Calculations with PET-OMAD-S (UPET 0.3.1) were used to establish which pressure brings the mean nearest-neighbour distance of ScAuSn (half-Heusler) to 2.7503 Å, with a tolerance of 0.0030 Å. Only the settings 0, 1.5, 3 and 6 GPa were accessible in the calculations.

A value of 2.7778 Å is obtained in the first run, at 0 GPa.

So far the result is too high, and pressure usually brings the atoms closer together. The search therefore moves to 1.5 GPa, where the value is 2.7637 Å.

A straight line through the last two runs reaches the target at about 2.9 GPa. The nearest available setting is 3 GPa, which gives 2.7507 Å.

With this value inside the tolerance, the search is complete.